**Search over biaxial strain in the (0001) plane for the minimum optical phonon frequency of ScInN2 (R-3m)**

At which biaxial strain in the (0001) plane does ScInN2 (R-3m) reach a minimum optical phonon frequency of 125.9 cm⁻¹, within 0.7 cm⁻¹? Runs with PET-OMat-S in UPET answer this. We can compute at 0, +1.2, +2.4 and +3.6 %, and at no setting in between.

The first calculation, at 0 %, returns 131.2 cm⁻¹.

Starting at an end of the range gave a value that was too high. That leaves settings on one side only. The next run uses +2.4 % and gives 126.3 cm⁻¹. Close enough to the target of 125.9 cm⁻¹. Search finished.